Using the unnamed code with PBE, runs at several settings were made to find the pressure at which the density of GeBiSbTe4 (I-4m2) is 6.84 g/cm³, within 0.02 g/cm³. Only the settings 0, 0.5, 1 and 2 GPa were available for the runs.

At 0 GPa, the first calculation gives 6.53 g/cm³. It is known that pressure raises the density. As the current value was too low, this pointed towards 0.5 GPa, and that run returned 6.61 g/cm³.

The last two runs give a straight line that meets the target at roughly 1.94 GPa, and the run at the closest available setting, 2 GPa, gives 6.84 g/cm³. This meets the target of 6.84 g/cm³ within the tolerance, which brought the search to an end.